Finding the biaxial strain in the (100) plane at which NaSbBr2Cl2 (Pm) reaches a target volume per atom

The question addressed here is the biaxial strain in the (100) plane needed for the volume per atom of NaSbBr2Cl2 (Pm) to reach 30.31 Å³ within 0.06 Å³. It is answered by PBE+D3(BJ) calculations run in Quantum ESPRESSO. Calculations are available only at 0, +1, +2 and +3 %.

At 0 %, the starting point, the value is 29.57 Å³.

So far the value is too low. It is known that stretching a crystal usually gives it more volume. The next run accordingly used +2 % and obtained 30.16 Å³.

This moved toward the target without reaching it. Continuing in the same direction to +3 % gives 30.44 Å³.

The neighbouring settings +2 % and +3 % give results on either side of 30.31 Å³, both outside the tolerance. No setting in the search satisfies it. The best available is +3 %, with 30.44 Å³, while a linear estimate puts the target at about +2.5 %.